For MgO (rock salt), a minimum direct gap of 3.72 eV is wanted, within 0.01 eV. The thickness of a film with (001) faces that gives it is found from PBE+D3(BJ) calculations in VASP. Only the settings 6.3, 8.4, 10.5 and 12.6 Å are available for runs.

The first run is made at 8.4 Å. It gives 3.64 eV. Too low a value is obtained. One run does not show the direction. A second run is therefore made at 12.6 Å, with 3.72 eV. The result is close enough to 3.72 eV, and the search is complete.